Selection from crystals that contain selenium by longitudinal speed of sound

Among 9 crystals that contain selenium, one with a longitudinal speed of sound of 5.2 km/s to within 0.1 km/s was sought. Candidates were calculated one at a time with Stillinger-Weber in LAMMPS. The mean nearest-neighbour distance of each candidate, known from earlier calculations, is listed in the following table.

| candidate | mean nearest-neighbour distance (Å) |
|---|---|
| Zn6Te3SeS2 (P31m) | 2.453 |
| Zn4TeSe3 (Amm2) | 2.485 |
| ZnCd3Se4 (P2_1) | 2.538 |
| Cd2Hg3Te4Se (Cm) | 2.733 |
| Zn3CdTe3Se (R3m) | 2.570 |
| Hg5Te4Se (R3m) | 2.745 |
| Zn8Cd2Te5Se4S (Pm) | 2.505 |
| Zn2Cd2Te2SeS (Amm2) | 2.524 |
| HgCdSe2 (R3m) | 2.623 |

Since, for crystals that contain selenium, a larger mean nearest-neighbour distance has mostly been found together with a lower longitudinal speed of sound, this trend served as a guide for the choice. For HgCdSe2, the first candidate, the result is 3.5 km/s. Below target. Next is Zn4TeSe3, chosen for its smaller mean nearest-neighbour distance (2.485 Å), with the result 4.7 km/s. Since the value is below the target, the next choice is Zn6Te3SeS2, whose mean nearest-neighbour distance is smaller at 2.453 Å. The result is 5.2 km/s. Hence this crystal is the one being looked for, and no further candidates need to be examined.